# Selecting from crystals that contain yttrium by elastic constant C12

Exercise: which of 14 crystals that contain yttrium has an elastic constant C12 of 63.7 GPa, within 4.0 GPa? The elastic constant C12 is calculated one candidate at a time with PBE in the unnamed plane-wave code.

From earlier calculations, the candidates have the following formation energy:

| candidate | structure | formation energy (eV/atom) |
|---|---|---|
| Y2Ga5In | I4/mmm | -0.4935 |
| YGaIn2O6 | R3 | -2.0640 |
| Y2ScAlN4 | P-42m | -1.3207 |
| Y2ZnPt | P4/mmm | -0.7990 |
| Y2ScBN4 | I4/mmm | -0.6346 |
| Y3ScRh4 | Im-3m | -0.8450 |
| YScInN3 | P3m1 | -1.0477 |
| YPb3 | Cu3Au type | -0.3025 |
| YHF | half-Heusler | -1.9363 |
| YScSn | I4/mmm | -0.6643 |
| Y3ScAu4 | Im-3m | -0.8433 |
| Y2Sc3N5 | I4/mmm | -1.7587 |
| YGaIn2O6 | P-6m2 | -1.9928 |
| LiYTeSe | P3m1 | -1.4899 |

Earlier results for crystals that contain yttrium show that those with a higher formation energy mostly have a lower elastic constant C12. This guides the choice of the next candidate.

A first calculation, for Y3ScAu4, yields an elastic constant C12 of 75.7 GPa. This result is too high. A crystal with a higher formation energy is tried next. That is Y2ScBN4, with a formation energy of -0.6346 eV/atom. It gives 55.5 GPa. A linear estimate based on the last two runs points to a formation energy of about -0.7193 eV/atom. YScSn, at -0.6643 eV/atom, is the nearest remaining choice and gives 50.2 GPa. This departs from the rule of thumb, since the result for YScSn moved away from the target. The formation energy is not all that counts. The search continues. Next, Y2ZnPt was chosen for its lower formation energy of -0.7990 eV/atom, since the previous value was too low. It yields 62.7 GPa. The condition is satisfied, and the search is complete after four runs.